The question addressed was which of 10 crystals of four elements attains an effective electron mass of 0.6 mₑ, within 0.1 mₑ. The effective electron mass was calculated successively for single candidates, using RPBE with GPAW. The calculations were based on structures relaxed in advance with PBE. From earlier calculations, the following values of minimum direct gap are available for the candidates.

| candidate | structure | minimum direct gap (eV) |
|---|---|---|
| Na2TaNbO6 | P4/m | 2.3 |
| GaCuPCl | R3m | 1.5 |
| Ge8Te3Se3S2 | Pmm2 | 0.5 |
| Ga3In4BN8 | Pm | 0.4 |
| CsInTeSe | Fmmm | 1.7 |
| Mg2HfTiO6 | Pmm2 | 3.1 |
| Li2TaNbSe6 | R3 | 0.9 |
| Mg2HfSiO6 | R3 | 5.0 |
| YBe2N2Cl | P-6m2 | 1.5 |
| Ga2In4AsP5 | Pm | 0.5 |

Since, for crystals of four elements, a larger minimum direct gap has mostly been accompanied by a larger effective electron mass in earlier results, candidates are chosen with this in view. Na2TaNbO6 was calculated first, yielding an effective electron mass of 0.4 mₑ. Since the last result was too low, a candidate with a larger minimum direct gap was taken. For Mg2HfTiO6 (3.1 eV), 0.5 mₑ was obtained. This crystal is therefore the one that was sought, and the search is ended.